Matching a desired effective hole mass within crystals of three elements

We search 9 crystals of three elements for an effective hole mass of 0.595 mₑ within 0.100 mₑ. The effective hole mass of each candidate is calculated separately with PBE in GPAW. Previous calculations give the minimum direct gap of all candidates. They are shown in the following table.

```
candidate	structure	minimum direct gap (eV)
Tl3BiF6	Fm-3m	2.63
Zn2SeS	P-4m2	1.50
ZrPtGe	half-Heusler	1.83
Ba2MgCl6	P-3m1	4.27
SiCO4	I-4	7.13
CaLu2S4	spinel	2.61
CsCu3S2	P-3m1	1.90
NbSbTe5	Pm	0.56
BaCaH4	Pmn2_1	3.17
```

We rely on a trend found in earlier results for crystals of three elements. A larger minimum direct gap there mostly comes with a larger effective hole mass. This trend informs which candidate to try.

Starting with BaCaH4, the result is 1.418 mₑ.

The result is above the target. A smaller minimum direct gap is chosen next: CsCu3S2, with 1.90 eV, which gives 0.758 mₑ.

From a straight line through the last two results, the target lies at a minimum direct gap of about 1.59 eV. The next candidate is Zn2SeS, with 1.50 eV. Its result is 0.299 mₑ.

Drawing a straight line through the last two results gives a minimum direct gap near 1.76 eV. ZrPtGe, with a minimum direct gap of 1.83 eV, is the nearest candidate left and yields 0.387 mₑ.

The search ended without a match after four runs. Based on the results so far and the search rule, the sought crystal should have a minimum direct gap between 1.83 eV and 1.90 eV. None of the untried candidates falls in this range. The closest result was that of CsCu3S2, with 0.758 mₑ.